A wanted minimum direct gap among crystals of space group P2_1/c

The search covers 8 crystals of space group P2_1/c and looks for a minimum direct gap of 1.521 eV ± 0.100 eV. Each candidate gets its own GLLB-SC calculation in GPAW 26.7.0. All structures were relaxed with r2SCAN+D3(BJ) before these calculations. The mean atomic mass of every candidate is already known:

<table>
<tr><th>candidate</th><th>mean atomic mass (u)</th></tr>
<tr><td>InTeI</td><td>123.1</td></tr>
<tr><td>Te3Cl2</td><td>90.7</td></tr>
<tr><td>SnBr4</td><td>87.7</td></tr>
<tr><td>AuTeI</td><td>150.5</td></tr>
<tr><td>H3C4S</td><td>10.4</td></tr>
<tr><td>H4C5</td><td>7.1</td></tr>
<tr><td>Se3Cl2</td><td>61.6</td></tr>
<tr><td>SbTeI</td><td>125.4</td></tr>
</table>

Earlier results for crystals of space group P2_1/c show a trend: as the mean atomic mass grows, the minimum direct gap mostly falls. This trend steers the choice of the next candidate.

The first calculation treats H3C4S and yields 3.873 eV. That is too high, so the next candidate has a higher mean atomic mass: InTeI, at 123.1 u. It gives 2.006 eV. Since the value is too high, we choose AuTeI, whose mean atomic mass is higher at 150.5 u. Its result is 1.484 eV. That is within the tolerance, so this crystal is the one sought. The search stops here.